The volume per atom of crystals that contain cadmium and a search for a set value

Which of 14 crystals that contain cadmium has a volume per atom of 18.69 Å³, within 0.50 Å³? We calculate the volume per atom for one candidate at a time, using PET-OMAD-S in UPET. The following table lists the mean atomic mass of the candidates, which is already known.

| candidate | structure | mean atomic mass (u) |
|---|---|---|
| Mg2ZnCd4S7 | R-3m | 56 |
| ZnCd3TeSe2S | Cm | 90 |
| BeCd3TeSe3 | P3m1 | 89 |
| CsCdF3 | cubic perovskite | 60 |
| Cd8Se5S3 | P2/m | 87 |
| Zn2Cd4Se3S3 | Pm | 76 |
| CdBi2S4 | I-42d | 94 |
| MgCd3SeS3 | R3m | 67 |
| Ga2Cd3Pt3 | Pmm2 | 133 |
| BeCd4Te3Se2 | Cm | 100 |
| CdPbSe2 | P3m1 | 119 |
| Mg3Cd5Si4 | P-43m | 62 |
| Zn2Cd2Te3S | Pm | 96 |
| Cd2Os2O7 | Fd-3m | 65 |

Earlier results for crystals that contain cadmium show a trend. Those with a higher mean atomic mass mostly have a larger volume per atom. I used this to choose the next candidate. For Mg3Cd5Si4, the first candidate, we get 21.07 Å³. The result is above the target. The next candidate should have a lower mean atomic mass. We choose Mg2ZnCd4S7, at 56 u. It gives 18.49 Å³. That matches the target of 18.69 Å³ within the tolerance. The search ends with this crystal.